### Finding a suitable formation energy among crystals that contain titanium

The task was to find which of 11 crystals that contain titanium had a formation energy of −2.8621 eV/atom, within 0.1000 eV/atom. The formation energy was calculated with MS2 in VASP for one candidate at a time.

From earlier calculations, the volume per atom of every candidate was already known. These values are listed below.

```
candidate,structure,volume per atom (Å³)
Mg4HfTiS8,P222_1,20.68
TiGeO3,Amm2,12.02
Mg4HfTiSe8,P222_1,24.02
TiNbSiGe,Pmm2,15.75
Ti2AlC,P6_3/mmc,13.81
TiRu2Mo,P4/mmm,14.37
TiWO4,I-4m2,10.92
TiAl,P4/mmm,16.02
TiTaNbCo9,P4mm,11.42
TiO2,fluorite,9.25
ZrTi3O8,P-42m,10.13
```

Among crystals that contain titanium, a larger volume per atom had mostly come with a higher formation energy in earlier results, so this trend was followed when picking candidates. First, ZrTi3O8 was calculated, giving a formation energy of −3.2268 eV/atom. The value was too low. The next candidate therefore had a larger volume per atom: TiTaNbCo9, with 11.42 Å³, which gave −0.2443 eV/atom. The last two results, joined by a straight line, pointed to a volume per atom of about 10.29 Å³. The next candidate was therefore TiWO4, with 10.92 Å³, and it gave −2.4713 eV/atom. After three runs, the search ended without a match. Based on the results so far and the rule that guided the search, the wanted crystal should have had a volume per atom between 10.13 Å³ and 10.92 Å³, but none of the untried candidates fell in that range. The closest result was that of ZrTi3O8, at −3.2268 eV/atom.